At which biaxial strain in the (001) plane does the density of Nb2O2F3 (C2/c) reach 4.93 g/cm³, within 0.01 g/cm³? Calculations with PET-MAD-S 1.6 in UPET answer this. Runs can be made at 0, +1, +2 and +3 % only.

A first calculation at 0 % yields 5.06 g/cm³. So far the value was too high. The search moved to +1 % because stretching a crystal usually lowers its density. This run gave 5.02 g/cm³. By a linear estimate, the target lies at about +3.2 %. The run is made at +3 %, the nearest possible setting. It yields 4.93 g/cm³. The value is within the tolerance of the target, so the search stopped.